Calculations with PBEsol, run in VASP 6.6.1, are used to find the share of As replaced by P that brings the mean nearest-neighbour distance of AlGaIn2As4 (P-42m) to 2.4470 Å, allowing 0.0050 Å either way. The calculations can only be run at a fixed set of settings, however: 0, 25, 50, 75 and 100 %.

At 75 %, the starting point, the result is 2.4330 Å.
So far the value is too low, and with a single run there is no telling which direction helps. At 50 %, the second run gives 2.4501 Å.
Close enough to the target of 2.4470 Å, that result ends the search.
Between the runs, an interpolation puts exactly 2.4470 Å at about 54.5 %.